This entry tracks a search over biaxial strain in its plane for ScSbSe3 (single layer). The target is a band gap of 1.52 eV within 0.01 eV, and each run uses LAK in VASP. We can run at -0.8, 0, +0.8 and +1.6 %, with nothing in between.

A first run is made at 0 % and gives 1.59 eV.

Above target so far. To find out which way to go, the next run is at -0.8 % and gives 1.63 eV.

Fitting a straight line to the last pair of runs points to about +1.40 %. At +1.6 %, the nearest setting on offer, the result is 1.52 eV.

This meets the tolerance. Search finished.

All runs described above are listed below in the order they were made.

\begin{tabular}{lr}
\hline
strain (\%) & band gap (eV) \\
\hline
0 & 1.59 \\
-0.8 & 1.63 \\
1.6 & 1.52 \\
\hline
\end{tabular}